**Screening of crystals that contain oxygen by minimum direct gap**

A minimum direct gap of 7.89 eV, within 0.20 eV, is the target of this search among 8 crystals that contain oxygen. For each candidate, the minimum direct gap is obtained from a separate r2SCAN0 calculation in VASP 6.6.1. The mean atomic mass of each candidate is already known and is listed in the following table.

| candidate | structure | mean atomic mass (u) |
|---|---|---|
| Cu2O | Pn-3m | 48 |
| MgO | rock salt | 20 |
| SrSiO3 | cubic perovskite | 33 |
| Mg2Al3GaO8 | R-3m | 23 |
| BeO | rock salt | 13 |
| La2O3 | P-3m1 | 65 |
| BaO | rock salt | 77 |
| Mg2GaIn3O8 | R-3m | 42 |

Earlier results for crystals that contain oxygen show that those with a higher mean atomic mass mostly have a smaller minimum direct gap. This is used to guide the choice of candidates.

As the first candidate, Cu2O is calculated, and its minimum direct gap comes out as 2.98 eV. This result is below the target, so a crystal with a lower mean atomic mass is taken next: BeO, whose mean atomic mass is 13 u. It gives 12.37 eV. A linear estimate from the last two results places the target near a mean atomic mass of 30 u. The closest remaining candidate is SrSiO3, at 33 u, which yields 7.01 eV. From the last two results, a linear estimate points to a mean atomic mass of roughly 30 u. Among those left, Mg2Al3GaO8 is closest with 23 u. It returns 7.89 eV. This is within the tolerance around the target of 7.89 eV, so this crystal is the one sought. The search is ended after four runs.